The question is this. At which share of Cu replaced by Pt does the Debye temperature of Cu (fcc) reach 291 K, within 2 K? Calculations with PBEsol in VASP 6.6.1 will answer it. Only the settings 0, 25, 50 and 75 % can be computed. Values between them are not available.

The first setting is 0 %. It gives 375 K. The value from the first run is too high. That run used the outermost setting, so nothing lies further in that direction. We therefore turn to 25 %, and obtain 317 K. Progress was made, but not enough. Moving further, to 50 %, we obtain 296 K. The last step went the right way, but not far enough. The next run is at 75 %, further on. It gives 290 K. The result is close enough to 291 K. The search is complete after four runs. If we interpolate between the runs, exactly 291 K corresponds to about 70.8 %.